This search addresses the strain along [001] under uniaxial stress at which LiF (rock salt) attains a minimum direct gap of 8.629 eV (tolerance 0.005 eV), using CP2K at the PBE level. Only the settings 0, +0.5, +1 and +1.5 % were accessible to the calculations.

An initial run at 0 % yields 8.690 eV. The value from the first run at an extreme setting was found to be too high, which left settings on one side only. +1 % was taken next and gave 8.630 eV. The tolerance is therefore satisfied, and the search was completed after two runs.